**Search over shear strain between [0001] and [11-20] for a wanted minimum direct gap of Li2TaSbO6 (R3)**

Runs with HSE06@PBE in GPAW 26.7.0 were made to find the shear strain between [0001] and [11-20] at which Li2TaSbO6 (R3) had a minimum direct gap of 5.27 eV, within 0.01 eV. The crystal structures had been relaxed with PBEsol before these calculations. Calculations could be carried out only at 0, +1.5, +3 and +4.5 %.

A first calculation was made at 0 %. The result was 5.37 eV. A value that was too high came from the first run, which had used the setting at the end of the range. The search therefore continued with +1.5 % on the only side left, and this run gave 5.31 eV. From the last two runs, a linear estimate placed the target near +2.5 %. The nearest available setting, +3 %, gave 5.26 eV. With the result within the tolerance around the target of 5.27 eV, the search was complete after three runs.